The task is to find the biaxial strain in the (001) plane at which SiGeSn2O8 (Cmm2) has a minimum direct gap of 0.960 eV. A deviation of 0.010 eV is allowed. Each run uses AM05 in SIESTA. Only a fixed set of settings is available. These are -1, 0, +1 and +2 %.

The first run is at 0 %. It gives 0.875 eV.

The value falls short of the target. A second run is needed to see the trend. At +1 % we get 0.800 eV.

A linear estimate from the last two runs points to about −1.1 %. We take the nearest setting, −1 %. The result is 0.966 eV.

The result agrees with 0.960 eV within the tolerance. The search ends after three runs.